Search over uniaxial strain along z for the pressure of Ti (hcp)

The question is which uniaxial strain along z brings the pressure of Ti (hcp) to −1.6 GPa, within 0.2 GPa. It is answered with PBE in the unnamed plane-wave code. The data set covers -3, -2.5, -2, -1.5, -1, -0.5, +0.5, +1, +1.5, +2, +2.5 and +3 % and no other settings.

We start at −2.5 %. This gives 3.0 GPa. The value so far is too high. Since stretching a crystal lowers the pressure in it, the next run uses +0.5 %. It gives −0.6 GPa.

The last two runs give a linear estimate of about +1.33 %. The next run is at +1.5 %, the nearest available setting. It gives −1.6 GPa. This is close enough to −1.6 GPa. The search is complete.